The aim is to find, among 13 crystals that contain tin, one with a maximum zone-centre phonon frequency without LO shift of 1213.89 cm⁻¹, within a tolerance of 20.00 cm⁻¹. The calculations use PET-OMAD-S in UPET and are done one candidate at a time. Earlier calculations provide the volume per atom for all candidates. They are collected here.

| candidate | volume per atom (Å³) |
|---|---|
| CaSnB2O6 (R-3) | 10.988 |
| Ge3SnSe4 (Cmmm) | 22.641 |
| Cu3Ag3SnSb (Pmm2) | 16.384 |
| MoSnPbC (Pmm2) | 21.630 |
| AgAuSn (I4/mmm) | 19.696 |
| In2SnTe4 (I-4m2) | 31.229 |
| AlInSn4N2 (P-6m2) | 19.338 |
| LiAgPtSn (F-43m) | 16.345 |
| Sn3SeS2 (P-3m1) | 24.470 |
| Ge3SnS4 (Cm) | 20.671 |
| CdSnAsP (R3m) | 26.756 |
| Li3Ag3Sn2 (Pmm2) | 17.299 |
| Ba2SnO4 (I4/mmm) | 16.280 |

In earlier results for crystals that contain tin, the maximum zone-centre phonon frequency without LO shift was mostly lower when the volume per atom was larger. The next candidate is chosen with this in mind. The search begins with Ge3SnS4, and the result is 279.05 cm⁻¹. Too low. Moving to a smaller volume per atom, the search takes CaSnB2O6, at 10.988 Å³, which returns 1211.72 cm⁻¹. That matches the target of 1213.89 cm⁻¹, so this crystal is the one sought.